There are 10 crystals of space group I-4 to choose from, and the goal is a minimum direct gap of 1.6 eV within 0.1 eV. Candidates are calculated in turn with PBEsol in VASP. Here is the volume per atom of each candidate, taken from earlier calculations:

```
candidate	volume per atom (Å³)
Li2CuPS4	18.254
ZrHfTi2O8	10.529
BPS4	18.503
Li2AlInTe4	30.963
BaSrZrTiO6	13.235
Mg4HgTe5	33.620
Li2AlInS4	20.935
BaMgWMoO8	13.648
Li2AlInSe4	24.356
GaAsS4	23.180
```

Earlier results for crystals of space group I-4 show that those with a larger volume per atom mostly have a smaller minimum direct gap. That guides the choice of the next candidate.

The first candidate is BaMgWMoO8, with a minimum direct gap of 3.2 eV. The result is above the target, so I moved to a crystal with a larger volume per atom, namely Mg4HgTe5 at 33.620 Å³. It gives 1.6 eV. That is within the tolerance, so this crystal is the one being looked for.